GaIn3N4 (Pm): finding the right biaxial strain in the (001) plane for a target volume per atom

So for GaIn3N4 (Pm), we're looking for the biaxial strain in the (001) plane where the volume per atom comes out at 15.09 Å³, within 0.03 Å³. The runs are PBE, done in VASP. We can't pick any setting we like. We can run at -1.5, -0.75, 0, +0.75 and +1.5 %, and only there.

We start at 0 %. That gives 14.94 Å³. So far the value is too low. We know that stretching a crystal usually gives it more volume. So the next setting is +1.5 %. It gives 15.22 Å³. The straight line through the last two results reaches the target near +0.80 %. So next is +0.75 %, the closest we have. That gives 15.08 Å³. Close enough to 15.09 Å³. We can stop.